The question is which of 9 crystals of two elements has a Debye temperature of 885.19 K, within 30.00 K. It is answered by calculating the Debye temperature of the candidates one by one, with rVV10 in Quantum ESPRESSO 7.5.

Before the search is started, the mean atomic mass is known for every candidate, as shown below.

| candidate | mean atomic mass (u) |
|---|---|
| InN (rock salt) | 64 |
| MgO (rock salt) | 20 |
| ScN (rock salt) | 29 |
| CdS (zinc blende) | 72 |
| BP (zinc blende) | 21 |
| MgS (zinc blende) | 28 |
| LaIn (CsCl type) | 127 |
| BN (wurtzite) | 12 |
| AlRh (CsCl type) | 65 |

In earlier results for crystals of two elements, crystals with a higher mean atomic mass mostly showed a lower Debye temperature. Candidates are therefore picked with this trend in mind. The first candidate is LaIn, for which a Debye temperature of 184.93 K is obtained. The result lies below the target. For this reason CdS is taken next, as its mean atomic mass is lower (72 u). A value of 208.46 K is obtained. The value is too low. The next candidate is therefore ScN, whose mean atomic mass of 29 u is lower, and 879.12 K is found for it. The crystal that was sought has thus been found.